The density of Ba3Mo2O7 (I4/mmm) depends on the biaxial strain in the (110) plane. We seek the setting that gives 7.005 g/cm³, within 0.010 g/cm³, using calculations with PET-OMAD-S in UPET 0.3.1. The admissible settings for a run are -3, -2, -1 and 0 %. No other values can be treated.

The calculation at 0 %, our starting point, gives 6.921 g/cm³.

As the value found so far is too low and stretching a crystal usually lowers its density, the search continues with -1 %. The result at this setting is 7.002 g/cm³.

This value is close enough to 7.005 g/cm³, and the search is complete after two runs.